We search among 10 crystals that contain cadmium for one with a minimum direct gap of 1.4 eV within 0.1 eV, computing one candidate at a time with HSEsol in VASP 6.6.1. The crystal structures stem from an earlier relaxation with PBE. The mean atomic mass is already known for every candidate. The table lists it:

| candidate | structure | mean atomic mass (u) |
|---|---|---|
| Cd4Te3Se | P3m1 | 114 |
| Zn3Cd4Te6Se | R3m | 106 |
| Zn4CdSe5 | I-4m2 | 77 |
| BeCdTeSe | P3m1 | 82 |
| Cd2SeS | P-4m2 | 84 |
| CdHgTeSe | P3m1 | 130 |
| Cd6Te2SeS3 | P31m | 92 |
| Cd4HgTe5 | Imm2 | 129 |
| MgCd4Te5 | Imm2 | 111 |
| ZnCdHgTe3 | P3m1 | 127 |

Among crystals that contain cadmium, a higher mean atomic mass has mostly gone together with a smaller minimum direct gap in earlier results, and the search makes use of this.

For BeCdTeSe, the first candidate, we obtain a minimum direct gap of 2.0 eV.

Since the result is too high, we go to a higher mean atomic mass: MgCd4Te5, at 111 u, gives 1.6 eV.

Drawing a straight line through the last two results, we expect the target at a mean atomic mass of about 126 u. The nearest candidate left is ZnCdHgTe3 (127 u), which yields 0.6 eV.

A linear estimate from the last two results places the target near a mean atomic mass of 114 u. We take Cd4Te3Se, the closest remaining candidate at 114 u, and obtain 1.0 eV.

We end the search after four runs with no crystal found. Applied to the values obtained, the rule that guides the search requires a mean atomic mass between 111 u and 114 u. All untried candidates lie outside this window. The closest value is MgCd4Te5's, 1.6 eV.